The aim is to find the strain along [1-100] under uniaxial stress that brings the band gap of WMoTe2Se2 (P-6m2) to 0.54 eV with a tolerance of 0.01 eV. Calculations are carried out at the LAK level in VASP 6.6.1. The crystal structures had previously been relaxed with rVV10. The settings considered here are limited to 0, +0.75, +1.5 and +2.25 %.

Starting at 0 %, we obtain 0.63 eV. With the extreme setting yielding an excessive value in the first run, the remaining candidates all lie on a single side. The subsequent calculation at +0.75 % returns 0.60 eV.

A straight line through the last two runs reaches the target at approximately +2.25 %. The nearest available setting, +2.25 %, gives 0.54 eV. As this matches 0.54 eV within the tolerance, the procedure is complete after three runs.